Which of 14 crystals that contain platinum has a maximum atomic spin moment of 3.271 μB, within 0.100 μB? The maximum atomic spin moment is calculated for one candidate at a time with PBE in Quantum ESPRESSO. The density of states near the Fermi level of every candidate is known from earlier calculations and listed below.

```
candidate           DOS within 0.2 eV of the Fermi level (states/eV per atom)
FeCoPt (P3m1)                                                           1.168
MnFePt2 (I-4m2)                                                         0.647
FeCoPt (Imm2)                                                           1.113
Ni2Pt (P-3m1)                                                           1.667
FeNiPtRe (Pmmm)                                                         1.262
MnPtP (P-62m)                                                           0.670
Fe2Ni3Pt3 (C2/m)                                                        1.048
PtIrO4 (Cmmm)                                                           0.698
FePt (P4/mmm)                                                           0.675
Co2NiPt (P4/mmm)                                                        1.063
Fe2Ni2PdPt3 (Pmm2)                                                      0.831
CoCu2Pt (Cmmm)                                                          1.130
Ni3Pt2 (I4/mmm)                                                         1.614
Ni4PdPt (R-3m)                                                          1.683
```

Earlier results for crystals that contain platinum show that those with a higher density of states near the Fermi level mostly have a smaller maximum atomic spin moment. This guides the choice.

The first candidate is PtIrO4, with a maximum atomic spin moment of 0.093 μB. The value is too low. Moving to a lower density of states near the Fermi level, we take MnFePt2, whose density of states near the Fermi level is 0.647 states/eV per atom, and obtain 3.592 μB. The value is too high. Moving to a higher density of states near the Fermi level, we take FePt, whose density of states near the Fermi level is 0.675 states/eV per atom, and obtain 3.020 μB. The last result is below the target, so MnPtP follows, whose density of states near the Fermi level of 0.670 states/eV per atom is lower. It yields 3.176 μB. This is the crystal the search was looking for. It took four runs.